Calculations with MACE-MPA-0 in MACE 0.3.16, one candidate at a time, look for a transverse speed of sound of 1.6 km/s within 0.1 km/s among 14 crystals of space group Amm2.

Each candidate's mean nearest-neighbour distance is already known from earlier calculations:

| candidate | mean nearest-neighbour distance (Å) |
|---|---|
| Zr3Ta5N8 | 2.222 |
| ScGaB2N4 | 1.726 |
| TiTaNb2Ru4 | 2.681 |
| Ge7C | 2.238 |
| MgHf4ZnO10 | 2.031 |
| IrMoO5 | 1.911 |
| NiIrGe | 2.380 |
| ZnCdSi4O10 | 1.752 |
| Cs2Y2Hg2Se5S | 2.841 |
| ScMnCo | 2.516 |
| Ni3Cu3Sn2 | 2.572 |
| VMnB2 | 1.979 |
| TiFe3NiPt | 2.589 |
| Al2GaBP3N | 1.987 |

Among crystals of space group Amm2, those with a larger mean nearest-neighbour distance have mostly had a lower transverse speed of sound in earlier results, which guides the search.

For Ge7C, the first candidate, transverse speed of sound is 2.4 km/s. The value is above the target, so the next candidate has a larger mean nearest-neighbour distance. This is Ni3Cu3Sn2 (2.572 Å), which gives 2.3 km/s. Above the target, so a larger mean nearest-neighbour distance is tried next. Cs2Y2Hg2Se5S, at 2.841 Å, gives 1.6 km/s. Cs2Y2Hg2Se5S meets the target with 1.6 km/s, after three runs.